This entry seeks the share of In replaced by Al at which GaInAs2 (Cm) has a density of 4.694 g/cm³. A deviation of 0.040 g/cm³ is accepted. The runs use MACE-MPA-0 in MACE. Only the settings 0, 33.3, 66.7 and 100 % are available for runs.

Starting at 33.3 % gives a value of 4.952 g/cm³.

This is too high. One run does not show which way to go. A second run at 66.7 % gives 4.670 g/cm³.

The tolerance is met. The search is complete after two runs.